### Locating the strain along [0001] under uniaxial stress that yields a desired density for Co3IrSi4 (R3)

We determine the strain along [0001] under uniaxial stress at which Co3IrSi4 (R3) attains a density of 8.030 g/cm³ to within 0.004 g/cm³, using GFN1-xTB in tblite 0.8.0. No setting other than -1, 0, +1 and +2 % can be sampled.

At 0 %, the initial calculation yields 8.088 g/cm³. +2 % is chosen next because the value is too high and stretching a crystal usually lowers its density. This run gives 8.030 g/cm³. This lies within the tolerance, and the search ends after two runs.